**Finding the biaxial strain in the (110) plane that gives Ta2Cd2O7 (Fd-3m) a target band gap**

This search asks at which biaxial strain in the (110) plane the band gap of Ta2Cd2O7 (Fd-3m) reaches 2.03 eV, within 0.02 eV. PBE calculations in CP2K 2026.2 answer it. All structures use geometries that PBEsol relaxed beforehand. The data set contains runs at 0, +1.5, +3 and +4.5 % only.

Starting at +3 %, the calculation gives 1.87 eV.

That is too low, and one run does not show which way to go, so a second run follows at +1.5 %. It gives 2.03 eV.

The result is close enough to the target, and no further run is needed.